### Selection among crystals of space group P3m1 by transverse speed of sound

Among 16 crystals of space group P3m1, we seek one with a transverse speed of sound of 1.58 km/s within 0.07 km/s. The transverse speed of sound is calculated for one candidate at a time with MACE-MPA-0 in MACE. Earlier calculations provide the mean nearest-neighbour distance for every candidate, as summarised in the following table.

```
candidate       mean nearest-neighbour distance (Å)
In2Co3Cu3Ag3Pd                                2.591
Ga2InSbAs2                                    2.573
Zn6TeSe3S2                                    2.441
CuAgPtIr                                      2.711
Co3Rh2Ru                                      2.528
Al2In2Sb2PN                                   2.346
Al7Co4Cu3                                     2.462
LiInTeSe                                      2.840
AlGa2SbAs2                                    2.518
ZnCu3S4                                       2.286
NdMn6Si3Ge3                                   2.521
Mg8TeSe3S4                                    2.529
Si3GeSn2                                      2.451
ZrTaAlC                                       2.393
AlInBiAs                                      2.669
AlGa2AsP2                                     2.393
```

Among crystals of space group P3m1, previous calculations indicate that a larger mean nearest-neighbour distance generally accompanies a lower transverse speed of sound, and the selection is made accordingly. The first candidate is ZrTaAlC, with a calculated transverse speed of sound of 3.32 km/s. With the result too high, CuAgPtIr is selected for its larger mean nearest-neighbour distance (2.711 Å). Its calculated value is 1.96 km/s. A linear estimate from the two most recent results suggests a mean nearest-neighbour distance of approximately 2.800 Å. The nearest remaining candidate is LiInTeSe, with 2.840 Å, which yields 1.53 km/s. Accordingly, this is the crystal in question, and the search ends here.